We look among 13 crystals that contain thorium for one with a shear modulus of 56.38 GPa, within 2.00 GPa. The candidates are calculated one after the other with MACE-MPA-0, using MACE 0.3.16.

Previous calculations provide the mean nearest-neighbour distance of each candidate, and the table below gathers them together.

```
candidate    structure  mean nearest-neighbour distance (Å)
Th2AlH4         I4/mcm                                 2.24
ThGaSi           I-4m2                                 2.67
ThHf3Pd12        P-3m1                                 2.82
Th2FeN3           Immm                                 2.16
Th2InH4         I4/mcm                                 2.26
Th2Zn17           R-3m                                 2.66
ThPt              Cmcm                                 2.99
ThCdIr           P-62m                                 2.90
Th2GaH4         I4/mcm                                 2.25
ThPt2      cubic Laves                                 2.93
Th2PIO2           P4mm                                 2.63
ThZnIr           P-62m                                 2.80
ThBi              Imma                                 3.34
```

Among crystals that contain thorium, a larger mean nearest-neighbour distance has mostly gone together with a lower shear modulus in earlier results, and this is used to choose among the candidates.

The first candidate is Th2Zn17, whose shear modulus comes out as 48.45 GPa. As the result lies below the target, the next choice is Th2PIO2, with a smaller mean nearest-neighbour distance of 2.63 Å. It gives 34.23 GPa. Contrary to the rule of thumb, Th2PIO2 takes us further from the target. Clearly mean nearest-neighbour distance is not the only factor, and we continue. Since the value falls short of the target, the next candidate should have a smaller mean nearest-neighbour distance. This is Th2GaH4, at 2.25 Å, which yields 56.18 GPa. Since this agrees with 56.38 GPa, the crystal sought has been found, after three runs.